For Re7W (Pmmm), the density is to be brought to 20.333 g/cm³, within 0.004 g/cm³, by choosing the strain along [100] under uniaxial stress. Calculations with SevenNet-0 in SevenNet 0.13.0 at different settings settle the question. Here the available settings are -1.5, 0, +1.5 and +3 %, and results exist for no others.

A first calculation at +3 % yields 20.307 g/cm³. The result up to now is too low. It is known that stretching a crystal usually lowers its density, so the setting should be changed in that sense, and we therefore try 0 %, obtaining 20.360 g/cm³. A straight line through the last two runs reaches the target at about +1.5 %. The nearest available setting is +1.5 %, which gives 20.333 g/cm³. This is within the tolerance, so the search ends here after three runs.

In order of execution, the runs just described are summarised below.

```
strain (%)  density (g/cm³)
3                    20.307
0                    20.360
1.5                  20.333
```